SrS (rock salt): minimum direct gap against thickness of a film with (001) faces

The thickness of a film with (001) faces is sought at which SrS (rock salt) has a minimum direct gap of 3.502 eV, with a tolerance of 0.006 eV. Calculations with HSE06@PBE in GPAW 26.7.0 decide the question. The atomic positions and cell shapes come from an earlier relaxation with PBEsol. Only the settings 9, 12, 14.9 and 17.9 Å can be computed.

At 12 Å the calculation yields 3.543 eV. Since the result lies above the target and one run fixes no direction, a further run is made at 17.9 Å. It yields 3.480 eV. The runs at 12 Å and 17.9 Å bracket the target, so 14.9 Å, lying between them, is calculated next and gives 3.504 eV. The deviation from 3.502 eV is within the tolerance. The search is complete after three runs.